The question addressed is which of 12 crystals of three elements has a Young's modulus of 208.45 GPa, within 9.00 GPa. The Young's modulus is calculated one candidate at a time with PET-OMAD-S in UPET.

The following table lists the mean nearest-neighbour distance of the candidates, taken from earlier calculations.

| candidate | structure | mean nearest-neighbour distance (Å) |
|---|---|---|
| La2PTe | P4/mmm | 3.10 |
| Al2NiOs | P4/mmm | 2.54 |
| SrHBr | P4/nmm | 2.71 |
| Al2AsP | P4/mmm | 2.57 |
| TiWC | P3m1 | 2.11 |
| CdPbAs2 | Aem2 | 2.64 |
| Cu3Au2Sn | C2 | 2.64 |
| NaYBi6 | P4/mmm | 3.45 |
| Ti2CuRu | P4mm | 2.56 |
| Si8GeC | Imm2 | 2.24 |
| Ta3InC | Pm-3m | 2.32 |
| BaWO3 | cubic perovskite | 2.18 |

Among crystals of three elements, a larger mean nearest-neighbour distance has mostly been found together with a lower Young's modulus in earlier results. The choice of the next candidate is guided by this.

A first calculation was made for SrHBr, giving 55.22 GPa.

The value is too low. The search moves to a smaller mean nearest-neighbour distance. For TiWC, with 2.11 Å, the result is 269.88 GPa.

From a straight line through the last two points, the target is expected at a mean nearest-neighbour distance of about 2.28 Å. The run was made for Si8GeC, whose mean nearest-neighbour distance of 2.24 Å is closest, giving 143.46 GPa.

A linear estimate from the last two results places the target near a mean nearest-neighbour distance of 2.17 Å. The closest remaining candidate is BaWO3, at 2.18 Å, for which 212.68 GPa was obtained.

The result matches the target, 208.45 GPa, and this crystal is accepted. The search is completed after four runs.